## Tuning the band gap of WTeSe (single layer) by biaxial strain in its plane

At which biaxial strain in its plane does WTeSe (single layer) have a band gap of 1.26 eV, within 0.01 eV? This is determined with PBE calculations in VASP. The available settings are limited to 0, +0.8, +1.6 and +2.4 %. No other values can be run.

At 0 %, the result is 1.35 eV. The first run already used a setting at the end of the range, and its value came out too high. That leaves only the settings on one side of it, so the next run uses +0.8 %. It gives 1.26 eV. The result lies within the tolerance, and no further runs are needed.